For ZnTe (wurtzite), the task is to tune the biaxial strain in the (10-10) plane until the minimum direct gap is 1.24 eV to within 0.02 eV. The calculations were done with PBEsol in FLEUR MaX-R8.1. For the geometries, I used structures that had already been relaxed with r2SCAN, a different method. Only -2.4, -1.2, 0, +1.2 and +2.4 % are available as settings for the runs, so intermediate values can't be checked directly.

I started at 0 % and got 1.16 eV. That falls short of the target. To find the direction, the second run is at -2.4 %, giving 1.24 eV. This one is inside the tolerance, which ends the search.